Target density of BP (zinc blende): scan over pressure

We searched for the pressure that brought the density of BP (zinc blende) to 3.18 g/cm³, within 0.05 g/cm³, using PBE calculations in the unnamed code. Calculations were possible only at -2, -1, 0, 3, 7, 15, 30, 50, 75 and 100 GPa, so the search was restricted to these settings.

Starting at 0 GPa, the calculation returned 2.95 g/cm³. The next setting followed from physics: pressure raises the density. As the value was too low, we ran 15 GPa, which gave 3.19 g/cm³. The value fell within the tolerance around the target of 3.18 g/cm³, which ended the search.